We sought, among 16 crystals that contain silicon, one with a density of 7.54 g/cm³, within 0.30 g/cm³. The density was calculated for one candidate at a time, using PBEsol in VASP 6.6.1. For every candidate, the mean atomic mass is available beforehand, as listed below.

| candidate | structure | mean atomic mass (u) |
|---|---|---|
| Cr6SiSnB | P-6 | 52 |
| Si2GeC | P-4m2 | 35 |
| ZrTa7Si8 | Amm2 | 99 |
| Zr2SiGeO8 | I-4 | 34 |
| Co2NiSi6 | Cmcm | 38 |
| ZrTi2TaSi4 | Cmmm | 60 |
| DyPt2Si2 | P4/nmm | 122 |
| Sc2ZnSiO6 | P-6m2 | 28 |
| Ni3RuSi8 | C2/m | 42 |
| Zr2NiPtSi4 | Pm | 69 |
| Zr2AlSi2 | Immm | 53 |
| PtRu3Si3Ge | Pm | 82 |
| TaSiGe | I4mm | 94 |
| Si3PbC4 | Cm | 42 |
| Si15Ge | P3m1 | 31 |
| Si3Ge2 | R3m | 46 |

For crystals that contain silicon, earlier results indicate that the density is mostly higher where the mean atomic mass is higher. This served as a guide in the search.

The first candidate, Zr2AlSi2, gives a density of 5.22 g/cm³.

Next, Zr2NiPtSi4 was chosen for its higher mean atomic mass of 69 u, since the previous value was too low. It yields 7.34 g/cm³.

Accordingly, this is the crystal being sought, found after two runs.